### Progress report: biaxial strain in the (100) plane and the volume per atom of MgZnO2 (P-4m2)

For MgZnO2 (P-4m2), I want to know at which biaxial strain in the (100) plane the volume per atom equals 11.702 Å³ to within 0.030 Å³. I run Quantum ESPRESSO 7.5 with PBEsol at a series of settings to find out. Runs are possible only at -2, -1, 0, +1 and +2 %, so the answer has to come from these settings.

At 0 % I get 11.818 Å³. The value so far was too high. Since stretching a crystal usually gives it more volume, I moved to -2 %, on the side this points to, and obtained 11.559 Å³. Fitting a line to the last two runs puts the target at about -0.9 %, so I went to -1 % as the nearest setting. It gives 11.681 Å³. This result lies within the tolerance, and I ended the search at this point.